# Finding a crystal with a given elastic constant C11 among crystals that contain scandium

Among 14 crystals that contain scandium, we looked for an elastic constant C11 of 77 GPa, within 10 GPa. The elastic constant C11 was computed with MACE-MPA-0 in MACE 0.3.16 for one candidate at a time. The candidates and their volume per atom, taken from earlier calculations, are given below.

```
candidate,structure,volume per atom (Å³)
Sc3AlO6,R-3,11.113
ScGaO3,R3,11.435
Y2Sc2GaN5,R3m,12.405
Sc2InCo,P4/mmm,18.913
YScIn2N4,R-3m,13.060
ScIn3,Cu3Au type,23.332
Sc3Zn2InO8,R-3m,12.493
YScAs2,P4/mmm,22.974
Sc5PN4,R-3m,12.697
YScTa2O8,I-4,12.051
ScBO3,R-3c,10.315
ScInCdO4,R3m,14.217
Mg2Sc6C,Fm-3m,21.990
Sc3Zn2GaO8,R-3m,11.924
```

For crystals that contain scandium, earlier results show that the elastic constant C11 is mostly lower where the volume per atom is larger. The search made use of this.

For YScAs2, the first candidate, the elastic constant C11 is 144 GPa. To lower the result, we chose ScIn3, whose volume per atom is larger (23.332 Å³). This gives 84 GPa. Its value matches 77 GPa within the tolerance, so this crystal is the one we looked for.